Goal: among 12 crystals of space group Amm2, find one whose minimum direct gap is 2.0 eV within 0.1 eV. Calculations use PBE in the unnamed code, one crystal at a time. Earlier calculations give the formation energy of each candidate. They are listed below.

```
candidate	formation energy (eV/atom)
Be3HgO4	-1.83
ScNbPb2O6	-2.29
Al2B2AsP3	-0.20
ZrHfTi2O8	-3.10
CsLaZr2O6	-3.12
Zr2HfSiO8	-3.01
K5LiS6	-0.89
Zr3TiO8	-3.24
Ba2TiPbO6	-2.37
MgSiSnO5	-2.12
NaLuTi2O6	-2.92
Ta2NbVO10	-2.60
```

Among crystals of space group Amm2, formation energy and minimum direct gap mostly move in opposite directions: a higher formation energy tends to mean a smaller minimum direct gap. This guides our choice. For K5LiS6, the first candidate, the minimum direct gap is 1.7 eV. Too low. Next is Be3HgO4, whose formation energy is lower, at -1.83 eV/atom. The result is 1.2 eV. For Be3HgO4, the value moved away from the target. The formation energy does not explain everything, so we keep searching. Since the result is too low, the next candidate has a lower formation energy: Ta2NbVO10, at -2.60 eV/atom, giving 2.0 eV. That is the crystal we were after. The search ends.